We have 12 crystals that contain copper. We want one with a density of 5.8 g/cm³, give or take 0.2 g/cm³. Each candidate is calculated separately with PBEsol in VASP 6.6.1. One thing is known in advance: the mean atomic mass. This table gives it for each candidate.

```json
[
  {"candidate": "LuCuIN", "structure": "P3m1", "mean atomic mass (u)": 94.86},
  {"candidate": "CoCu5S8", "structure": "R-3m", "mean atomic mass (u)": 45.22},
  {"candidate": "TiCu2Mo", "structure": "Pmmm", "mean atomic mass (u)": 67.73},
  {"candidate": "In2Cu3RhO6", "structure": "C2/m", "mean atomic mass (u)": 51.60},
  {"candidate": "CuPd2Sn", "structure": "Heusler", "mean atomic mass (u)": 98.77},
  {"candidate": "NiCuAg4Sn2", "structure": "P-4m2", "mean atomic mass (u)": 98.89},
  {"candidate": "AlNiCuAg", "structure": "P4mm", "mean atomic mass (u)": 64.27},
  {"candidate": "Sr2Cu3Br2O4", "structure": "I4/mmm", "mean atomic mass (u)": 53.61},
  {"candidate": "In5Cu3Sn3Sb", "structure": "Amm2", "mean atomic mass (u)": 103.55},
  {"candidate": "CuAg5Sn2", "structure": "Pmm2", "mean atomic mass (u)": 105.04},
  {"candidate": "La4CuPtO8", "structure": "Cmmm", "mean atomic mass (u)": 67.30},
  {"candidate": "CdCuO2", "structure": "P2_1/m", "mean atomic mass (u)": 51.99}
]
```

Among crystals that contain copper, earlier results link the two properties. A higher mean atomic mass mostly comes with a higher density. That guides the next choice. We calculate CdCuO2 first and get 6.7 g/cm³. The result is too high, so the next mean atomic mass should be lower. CoCu5S8 has 45.22 u. It gives 4.8 g/cm³. The last two results define a straight line. That line reaches the target near a mean atomic mass of 48.78 u. So we take In2Cu3RhO6, at 51.60 u, and get 6.6 g/cm³. Start with the rule that guided the search. Combined with our results, it says the mean atomic mass should lie between 45.22 u and 51.60 u. Then compare that with the candidates still untried. There is no overlap. The nearest we came was 6.6 g/cm³, for In2Cu3RhO6. So we stop here without finding the crystal we wanted.